# Finding the share of Cu replaced by Al that gives Cu (fcc) a target density

At which share of Cu replaced by Al does the density of Cu (fcc) reach 4.16 g/cm³, within 0.30 g/cm³? You answer this with PBEsol calculations in GPAW 26.7.0. Only the settings 0, 25, 50 and 75 % are available for runs.

The first run, at 0 %, gives 9.22 g/cm³. The first value is too high, and the setting behind it already lies at the edge of the range. The remaining candidates all lie on one side, and 25 % comes next. It yields 7.46 g/cm³.

A linear estimate from the last two runs points to about 72 %. You take the closest setting, 75 %, and get 4.04 g/cm³. The run at 75 % gives 4.04 g/cm³, close enough to 4.16 g/cm³. You stop here after three runs.